Finding a crystal of a chosen minimum direct gap among crystals that contain oxygen

Which of 12 crystals that contain oxygen has a minimum direct gap of 5.9 eV, within 0.2 eV? Candidates are calculated one after another with HSE06@PBE, run in GPAW. The geometries used here come from an earlier relaxation with PBE.

For guidance, the already known mean atomic mass of every candidate is tabulated below.

```
candidate	structure	mean atomic mass (u)
AlPO4	P2_1	20
NbAlO4	I4_1/a	31
MgZnGa4O8	F-43m	35
KBiO2	R-3m	70
ZrO2	rutile	41
LiAlO2	R3m	16
NaZnP2HO7	P-1	22
Y2SiGeO7	Pm	36
BaSrMgWO6	F-43m	53
Sr2HfPbO6	I4/m	66
Li5TaO5	C2/m	27
Hg3WPb3Sb2O14	P321	82
```

Previous results for crystals that contain oxygen indicate that a higher mean atomic mass mostly comes with a smaller minimum direct gap. Candidates were chosen with this in mind. The search starts with LiAlO2, for which a minimum direct gap of 7.1 eV is obtained. Since the last value exceeds the target, a candidate with a higher mean atomic mass is chosen. MgZnGa4O8 (35 u) gives 4.4 eV. Linear estimate: a mean atomic mass of about 24 u. Nearest remaining candidate: NaZnP2HO7, at 22 u. Result: 6.5 eV. The last two results, joined by a straight line, point to a mean atomic mass of about 26 u. Nearest among those left is Li5TaO5 (27 u), which gives 5.7 eV. With this, a crystal matching the target of 5.9 eV is identified. The search ends here.